The question is at which strain along [100] under uniaxial stress the uniaxial stress of FeNi (Fmmm) reaches −3.75 GPa, within 0.30 GPa. Calculations with EAM in LAMMPS 22 Jul 2025 answer it. No runs can be made at settings other than -2, -1, +1 and +2 %.

The first setting is +1 %. It yields 1.08 GPa. Status: the value is too high. Known relation: more stretching needs more tensile stress. Next setting: −1 %. Result: −1.66 GPa. Drawing a straight line through the last two runs puts the target at about −2.5 %. The run is made at −2 %, as close as possible. It gives −3.60 GPa. This matches the target of −3.75 GPa closely enough. The search ends.